Question: what strain along [100] under uniaxial stress gives SnSiO4 (Cmmm) a uniaxial stress of −4.25 GPa, within 0.40 GPa? The runs below use r2SCAN as implemented in VASP. The settings I can compute are limited to -1, -0.5, +0.5 and +1 %.

Run one, at +1 %: 4.27 GPa. Result so far: too high. It is known that more stretching needs more tensile stress, which points to −0.5 %. That run gives −2.21 GPa. A linear estimate from the two latest runs gives about −0.97 %. The closest setting I can use is −1 %. It gives −4.47 GPa. This result lies within the tolerance of the target, and I stop after three runs.